The task is to tune the strain along [110] under uniaxial stress for SiO2 (P4_32_12) until its uniaxial stress is 0.569 GPa, give or take 0.100 GPa. Each run is a PBE calculation in VASP 6.6.1. Runs are possible only at -2, -1, +1 and +2 %.

At -2 %, the first run gives -1.102 GPa.

The current result is too low. We know that more stretching needs more tensile stress. So we move to -1 %. The result there is -0.581 GPa.

The linear estimate from the last two runs is about +1.2 %. We take +1 %, the closest available setting. The result is 0.510 GPa.

The tolerance is met, and no further run is needed.